It was to be found at which pressure the volume per atom of Ti2MnOs (Heusler) comes to 13.791 Å³, within 0.020 Å³. For this, calculations were run with SevenNet-0 in SevenNet 0.13.0. Runs can only be carried out at the following settings: 0, 1.5, 3, 4.5 and 6 GPa.

At 0 GPa, the first run gave 14.138 Å³.

Because the result so far was too high and pressure lowers the volume per atom, 1.5 GPa was chosen next. It gave 14.017 Å³.

A straight line through the last two runs reaches the target at about 4.3 GPa. The nearest available setting, 4.5 GPa, was run next and gave 13.793 Å³.

This agrees with the target of 13.791 Å³ within the tolerance. In total, three runs were made.